Using PET-OMat-S calculations in UPET, one crystal at a time, we look among 11 crystals that contain niobium for a transverse speed of sound of 3.1 km/s, within 0.1 km/s.

Each candidate is listed below together with its mean atomic mass, which is known beforehand.

| candidate | structure | mean atomic mass (u) |
|---|---|---|
| Ti2NbSiC2 | P-6m2 | 40.1 |
| HfTaNb2N4 | C2/m | 75.2 |
| NbAlC2 | P4/mmm | 36.0 |
| Nb2V2Si4As3P | I4mm | 54.6 |
| HfNbSi2 | Pmmm | 81.9 |
| TiNbMo2 | Cmmm | 83.2 |
| Ta3NbSe8 | C2/m | 105.6 |
| HfNb2CN2 | P3m1 | 67.4 |
| NbCoCu | Imma | 71.8 |
| Zr2HfNbSi4 | Pm | 70.8 |
| Hf2TaNb2C5 | C2/m | 78.4 |

For crystals that contain niobium, earlier results indicate that mean atomic mass and transverse speed of sound mostly run against each other. A higher mean atomic mass tends to mean a smaller value of transverse speed of sound, and we let this steer the search.

First we calculate TiNbMo2 and obtain a transverse speed of sound of 2.2 km/s.

Since the result is too low, we choose HfNb2CN2, whose mean atomic mass of 67.4 u is lower. The calculation gives 3.7 km/s.

From a linear estimate through the last two results, the target should lie at a mean atomic mass near 73.7 u. Of the candidates still open, HfTaNb2N4 at 75.2 u is nearest. It gives 3.2 km/s.

We have therefore found the crystal we were looking for, after three runs in total.